Which pressure gives NaCl (rock salt) a lattice parameter a of 5.480 Å, within 0.010 Å? Runs with PBEsol in VASP 6.6.1 settle it. The available settings are 0, 2, 4 and 6 GPa, and no others can be run.

At 0 GPa the result is 5.595 Å. The value so far is too high. Since pressure usually shortens the lattice parameters, the next setting is 4 GPa. It gives 5.384 Å. By a straight line through the last two points, the target lies at about 2.2 GPa. 2 GPa is the nearest setting and gives 5.476 Å. Close enough to the target. Search finished after three runs.